A target elastic constant C44 among crystals of space group I4/mmm

The search covers 15 crystals of space group I4/mmm and looks for an elastic constant C44 of 57.82 GPa, allowing 4.00 GPa. Candidates are calculated singly with PET-OMat-S, using UPET. Earlier calculations already provide the volume per atom for every candidate, and these values are collected in the following table.

```
candidate	volume per atom (Å³)
MnFe4	11.1
Ta2VC3	10.6
Mg2Ni4RhRuC2	11.8
Ca4As2O	23.1
Pa	24.7
YAl8Ru4	16.0
TaNbGe	17.6
Ta2Nb3CN4	11.1
InNi3	13.0
ScRe5Sn2C2	14.8
TaNi3	12.3
LuFe2B2C	10.8
HgPb4Se5	29.0
GaRu3	14.0
Li2GeN2	14.9
```

In earlier results for crystals of space group I4/mmm, crystals whose volume per atom is larger mostly have an elastic constant C44 that is lower, which serves as a guide for the selection.

1. Beginning with Ca4As2O, the workflow obtains an elastic constant C44 of 39.07 GPa.
2. Since the result lies below the target, a crystal with a smaller volume per atom is taken next: TaNbGe, at 17.6 Å³, which gives 27.08 GPa.
3. For TaNbGe the value moved away from the target, which the rule of thumb did not predict. The volume per atom therefore does not decide the outcome alone, and the search continues. With the last result too low, GaRu3 is chosen next for its smaller volume per atom of 14.0 Å³. Its calculation gives 102.72 GPa.
4. A linear estimate based on the last two results points to a volume per atom of about 16.1 Å³, so YAl8Ru4, whose volume per atom of 16.0 Å³ is nearest among those left, is calculated next. It gives 60.85 GPa.

With this value the crystal meets the requirement, and no further candidates need to be calculated.